# Crystals that contain nitrogen: selection by net spin moment per atom

The task is to find, among 10 crystals that contain nitrogen, one with a net spin moment per atom of 0.46 μB to within 0.04 μB. Candidates are calculated one by one with optB88-vdW in VASP. The crystal structures had previously been relaxed with PBEsol. Earlier calculations give the density of states near the Fermi level of every candidate, as set out in the following table.

<table>
<tr><th>candidate</th><th>DOS within 0.2 eV of the Fermi level (states/eV per atom)</th></tr>
<tr><td>Fe2N (P-31m)</td><td>1.088</td></tr>
<tr><td>Mn3AlN (Pm-3m)</td><td>0.635</td></tr>
<tr><td>VAlN2 (P-4m2)</td><td>0.616</td></tr>
<tr><td>Mn2Fe2N (Cmmm)</td><td>1.268</td></tr>
<tr><td>VNF (Cmmm)</td><td>0.372</td></tr>
<tr><td>AlRuN2 (P-4m2)</td><td>0.689</td></tr>
<tr><td>Mn3Co3Ni2N2 (P-4m2)</td><td>0.978</td></tr>
<tr><td>Mn3Co3Ni2N2 (P4mm)</td><td>1.180</td></tr>
<tr><td>Mn3Co3Ni2N2 (Pmmm)</td><td>0.954</td></tr>
<tr><td>NbCrCN (R3m)</td><td>0.383</td></tr>
</table>

Earlier results for crystals that contain nitrogen show that those with a higher density of states near the Fermi level mostly have a larger net spin moment per atom. This guides the choice of candidate.

VNF is taken first. Its net spin moment per atom is 0.21 μB. With the result below the target, VAlN2 follows, having a density of states near the Fermi level of 0.616 states/eV per atom, which is higher. Its result is 0.45 μB. That result is within the tolerance, and this crystal is therefore the one sought.